The goal is a band gap of 0.43 eV for Ba3ZnP2S (P4/mmm), with a tolerance of 0.01 eV. We vary the pressure and calculate each case with PBE+D3(BJ) in SIESTA. The choice is restricted. Runs are possible at 0, 0.5, 1 and 1.5 GPa, and not at values in between.

We start at 0.5 GPa. The result is 0.39 eV. We are below the target so far. To learn which way to go, we calculate at 1 GPa as well, which gives 0.34 eV. Drawing a straight line through the last two results, we expect the target near 0.10 GPa. We run at 0 GPa, the closest setting available, and obtain 0.43 eV. This is within the tolerance of the target, so the search ends after three runs.